### Films that contain oxygen with a given electron affinity

Which of 12 films that contain oxygen has an electron affinity of 4.586 eV, within 0.100 eV? The electron affinity is calculated with PBE in SIESTA, one candidate at a time. Structures used here come from an earlier relaxation with PBEsol. For each candidate, the band gap is known from earlier calculations:

```
candidate        crystal structure    film  band gap (eV)
GaInO3(100)                   C2/m   6.3 Å           1.97
AlGaO3(0001)                   R-3   4.4 Å           2.95
AlInCdO4(11-20)                R3m   6.6 Å           1.38
GaPO4(100)                     I-4   4.9 Å           3.09
TaAlO4(010)                   Pbcn  11.3 Å           3.29
ZnSnO3(001)                   C2/m  22.6 Å           1.70
YNbO4(010)                    C2/c   5.5 Å           3.99
Al4GeO8(001)                  C2/m  22.7 Å           2.05
MgO(110)                 rock salt  14.9 Å           2.22
La2CdSnO6(001)              P2_1/c   9.0 Å           2.02
Sc2O3(0001)                  P-3m1  11.1 Å           3.89
ZrO2(001)                 P4_2/mnm   9.7 Å           3.78
```

Among films that contain oxygen, a larger band gap has mostly gone with a smaller electron affinity in earlier results. The choice of the next candidate relies on this, within films that contain oxygen only. A first calculation for YNbO4(010) yields 2.821 eV. This is too low, so a crystal with a smaller band gap is next: AlGaO3(0001), with 2.95 eV. It gives 2.988 eV. Below target, so a smaller band gap is needed. GaInO3(100), at 1.97 eV, gives 4.714 eV. By linear estimate from the last two results, the target lies near a band gap of 2.04 eV. The closest remaining candidate, Al4GeO8(001) at 2.05 eV, gives 4.576 eV. With this result the crystal meets the target of 4.586 eV, after four runs in all.